We want the strain along [010] under uniaxial stress at which AlGa4As5 (Cm) has a transverse strain of 0.4 %, to within 0.1 %, and we find it with PBE calculations in GPAW. Only -2, -1, +1 and +2 % are available as settings for the runs.

To begin with, a run at −1 % gives 0.2 %.

The value so far is too low. Since a crystal that is stretched in one direction usually shrinks across it, the next setting to try is −2 %, which gives 0.5 %.

This meets the target of 0.4 % within the tolerance, so no further runs are needed. In all, the search took two runs.